Finding a target Young's modulus among crystals that contain lead

We are looking for a crystal among 12 crystals that contain lead whose Young's modulus is 178.55 GPa, give or take 7.00 GPa. Each candidate is calculated separately with MACE-MPA-0 in MACE.

For each candidate, the formation energy is known from previous calculations:

| candidate | structure | formation energy (eV/atom) |
|---|---|---|
| SiPbO3 | cubic perovskite | −1.877 |
| Sn2Pb2Te3Se | P4/mmm | −0.379 |
| Ba2PbAs2 | Cmc2_1 | −0.827 |
| TiPbN2 | R-3m | −0.409 |
| TaAlPb2O6 | Fm-3m | −2.363 |
| MnPb2S3 | C2/m | −0.483 |
| BaCaAl4Si2Pb2 | P3m1 | −0.157 |
| TaRuPb2O6 | P4/mmm | −1.760 |
| MgSnPb4Te6 | P-3m1 | −0.469 |
| LaTiAlPbO6 | P4/nmm | −2.918 |
| Ba3LaPb2 | Immm | −0.439 |
| CuPbTe2 | P4/mmm | 0.030 |

The choice is guided by what earlier results show for crystals that contain lead: where the formation energy is higher, the Young's modulus is mostly lower.

First we calculate CuPbTe2 and get 42.29 GPa. The value is below the target, so we go to a lower formation energy. TaRuPb2O6, with −1.760 eV/atom, gives 149.56 GPa. The last two results give a linear estimate of about −2.244 eV/atom for the formation energy. Of the crystals still left, TaAlPb2O6 is closest at −2.363 eV/atom. Its result is 207.70 GPa. From a straight line through the last two results, the target should sit at a formation energy of about −2.061 eV/atom. SiPbO3, with −1.877 eV/atom, is the nearest remaining candidate and gives 180.84 GPa. This is the crystal we were looking for, so the search stops here.